One candidate at a time, LDA runs in CP2K 2026.2 look for a crystal among 8 crystals that contain arsenic with a band gap of 1.20 eV, within 0.04 eV. Each candidate's formation energy, taken from earlier calculations:

| candidate | formation energy (eV/atom) |
|---|---|
| Ga4AsP3 (R3m) | -0.40 |
| Al2AsP (P2_1/m) | -0.28 |
| AlGa2In2AsP4 (Cm) | -0.35 |
| AlGa2In3As6 (Cm) | -0.27 |
| Ga3InAsN3 (P3m1) | -0.30 |
| B4AsN3 (P-6m2) | -0.02 |
| Cd6SbAs3 (R-3m) | 0.16 |
| SbAsSe3 (Pnma) | -0.15 |

The choice is guided by earlier results for crystals that contain arsenic: a higher formation energy has mostly come with a smaller band gap.

1. Cd6SbAs3 comes first. Its band gap is 0.00 eV.
2. To go up, the next choice is AlGa2In2AsP4, whose formation energy of -0.35 eV/atom is lower. It gives 1.02 eV.
3. The result is too low. Next comes Ga4AsP3, whose formation energy is lower (-0.40 eV/atom). It gives 1.18 eV.

This crystal is the one the search was looking for.